## The formation energy of GaIn2Se3 (single layer) as a function of share of Se replaced by S, with a search for a target value

Here I determine, with PET-MAD-S 1.6 calculations in UPET, the share of Se replaced by S at which GaIn2Se3 (single layer) has a formation energy of −0.6704 eV/atom within 0.0020 eV/atom. I can give results for 0, 33.3, 50, 83.3 and 100 % only, since these are the settings at which runs are possible.

My first run is at 0 % and yields −0.6498 eV/atom.

At the extreme setting used first, the computed value is too high. The remaining settings lie on a single side, and 33.3 % is taken next. It gives −0.6691 eV/atom. This falls within the tolerance, so I ended the search.